### Setting the minimum direct gap of Ba2SrSi6N2O12 (P3) through the choice of pressure

The aim is the pressure that brings the minimum direct gap of Ba2SrSi6N2O12 (P3) to 5.820 eV, within 0.020 eV. Calculations with r2SCAN in VASP 6.6.1 answer this. Calculations are available only at 0, 3, 6 and 12 GPa.

Starting at 0 GPa, the result is 5.584 eV. The first run used an extreme setting and gave a value below the target, so only settings on one side remain. The next is 3 GPa, which gives 5.723 eV. A linear estimate from the last two runs puts the target at about 5.1 GPa. The nearest setting available is 6 GPa, which gives 5.832 eV. The target of 5.820 eV is thus met within tolerance, after three runs.